The target is an in-plane stress of -3.0 GPa for Y2MgGe2 (P4/mbm), within 0.3 GPa. We calculate with SevenNet-0 in SevenNet to locate the biaxial strain in the (100) plane that gives it. Runs are available at -3, -1.5, +1.5 and +3 % and at no other setting.

At -1.5 %, the first calculation yields -1.5 GPa.

The value so far is too high. Since more stretching needs more tensile stress, the search moves to -3 %, which gives -3.1 GPa.

This is within the tolerance, so the search ends.

From an interpolation between the runs, we estimate that -2.91 % gives exactly -3.0 GPa.